# Finding a crystal with a chosen maximum gap near the Fermi level among point defects in crystals that contain oxygen

We have 9 point defects in crystals that contain oxygen, and we want to find one with a maximum gap near the Fermi level of 1.1 eV, within 0.1 eV. The maximum gap near the Fermi level is calculated with N12 in VASP, one candidate at a time.

Before we begin, it helps to look at the change in volume per atom of each candidate. The values come from earlier calculations and are shown below.

| candidate | crystal structure | defect | change in volume (%) |
|---|---|---|---|
| AlAgO2 | P6_3/mmc | Ga-doped, cell of 32 atoms | 1.238 |
| BaNiO3 | P6_3mc | Pt-doped, cell of 30 atoms | 3.046 |
| TaInO4 | P2/c | Zn-doped, cell of 24 atoms | −1.018 |
| LiNbO3 | R3c | 25% Ru | 0.341 |
| WO3 | P6/mmm | 11.1% Ti | 0.493 |
| ZrSiO4 | I4_1/amd | B-doped, cell of 48 atoms | −1.240 |
| InAgO2 | R-3m | Hg-doped, cell of 28 atoms | 1.484 |
| LaAlO3 | R-3c | Lu-doped, cell of 40 atoms | −0.783 |
| BaSrCa2Sb2O | I4mm | As-doped, cell of 35 atoms | 3.939 |

Earlier calculations on point defects in crystals that contain oxygen show a trend that guides our choice: crystals of this kind with a larger change in volume per atom mostly have a smaller maximum gap near the Fermi level. The first candidate is As-doped BaSrCa2Sb2O. Its maximum gap near the Fermi level comes out as 0.3 eV. Too low. So the next pick has a smaller change in volume per atom. Pt-doped BaNiO3, with 3.046 %, gives 1.1 eV. This falls within the tolerance, so the search is complete after two runs, and this crystal is our answer.